For NbC (rock salt), the pressure is varied until the product of resistivity and mean free path comes to 7.07 ×10⁻¹⁶ Ω m² within 0.01 ×10⁻¹⁶ Ω m². Method: r2SCAN, program: the unnamed code. No settings other than 0, 1.5, 3 and 6 GPa can be run.

Starting at 0 GPa, a value of 7.16 ×10⁻¹⁶ Ω m² is found.
The first run was made at an end of the available range and gave a value that was too high, so only settings on one side remain. 3 GPa was run next and gave 7.11 ×10⁻¹⁶ Ω m².
The last two runs, joined by a straight line, put the target near 5.4 GPa. At 6 GPa, the nearest available setting, 7.07 ×10⁻¹⁶ Ω m² is obtained.
The value is within the tolerance, and the search was stopped here, after three runs.